### Which share of Ti replaced by Sn brings ZrTiO4 (Pmma) to the target lattice parameter a?

At which share of Ti replaced by Sn does the lattice parameter a of ZrTiO4 (Pmma) come to 6.7218 Å, within 0.0050 Å? We answer this with HSE06 calculations in the unnamed code. The settings we can compute are limited to 0, 25, 50, 75 and 100 %.

The first run, at 100 %, gives 6.7998 Å. A first run at the outermost setting gave a value that was too high. The only way to go from there is toward the other end, so we tried 50 % next and got 6.7594 Å. The linear estimate from the last two runs is about 3 %. The nearest setting we can use is 0 %, and it gives 6.6969 Å. From a straight line through the two latest points, the target should lie near 20 %. At 25 %, the nearest available setting, we get 6.7186 Å. That falls within the tolerance, which finishes the search after four runs.